This section searches 12 crystals of space group Cmcm for one with a maximum zone-centre phonon frequency without LO shift of 250 cm⁻¹, to within 20 cm⁻¹. Candidates are calculated one at a time with PET-OMat-S in UPET. Earlier calculations give the mean nearest-neighbour distance for each candidate, as shown in the following table.

```
candidate  mean nearest-neighbour distance (Å)
AgPdSi2                                   2.53
ThZn4Co                                   2.59
ScZnCu                                    2.63
MnHO2                                     1.58
BaCoSeO                                   2.35
Fe3NiB2                                   2.13
Cs2PdAs2                                  2.93
CsCu2Br3                                  2.69
MgCdCuO3                                  2.03
CoB                                       1.95
Co6Ru                                     2.37
TiV2C                                     2.22
```

For crystals of space group Cmcm, it is known from earlier results that the mean nearest-neighbour distance and the maximum zone-centre phonon frequency without LO shift mostly move in opposite directions: those with a larger mean nearest-neighbour distance tend to have a lower maximum zone-centre phonon frequency without LO shift. This served as a guide in choosing.

Starting with CsCu2Br3, the calculated maximum zone-centre phonon frequency without LO shift is 170 cm⁻¹. This is too low, so a crystal with a smaller mean nearest-neighbour distance is tried next: ScZnCu, whose mean nearest-neighbour distance is 2.63 Å. It gives 224 cm⁻¹. The value falls short of the target, and the search therefore moves to a smaller mean nearest-neighbour distance. For ThZn4Co, with a mean nearest-neighbour distance of 2.59 Å, the result is 239 cm⁻¹. With this result the search is complete: this crystal is the one that was looked for, and it took three runs to find it.